# Locating a prescribed density within crystals of space group P-3m1

The aim is to find, among 13 crystals of space group P-3m1, one with a density of 4.07 g/cm³, within 0.40 g/cm³. Candidates are calculated one after the other with SevenNet-l3i5 in SevenNet. The following table gives the mean atomic mass of each candidate, known before the search.

```
candidate    mean atomic mass (u)
Cs3Sb2Br9                   97.24
Al3CuPt                     67.91
Cu2Pt                      107.39
SrCa2As2                    63.52
ScTaInC                     88.18
CoCu2Ag3Sn6                101.82
TaWC2                       97.20
Ca3Nb2SnO9                  37.92
CuPd                        84.98
Mn2CdTe3                   100.85
CoCu2Pd3Sn6                101.46
Mg2ZrHfSi2                  62.42
ZrAlWC                      78.51
```

For crystals of space group P-3m1, earlier results link a higher mean atomic mass to a higher density in most cases. Candidates are chosen with this in mind.

The search starts with Al3CuPt, which gives 7.16 g/cm³. The value is too high. The candidate Mg2ZrHfSi2 has a lower mean atomic mass, 62.42 u, and its result is 5.70 g/cm³. The result exceeds the target. Next comes Ca3Nb2SnO9, whose mean atomic mass is lower at 37.92 u. Result: 4.16 g/cm³. With this result inside the tolerance, the crystal is identified and the search is complete after three runs.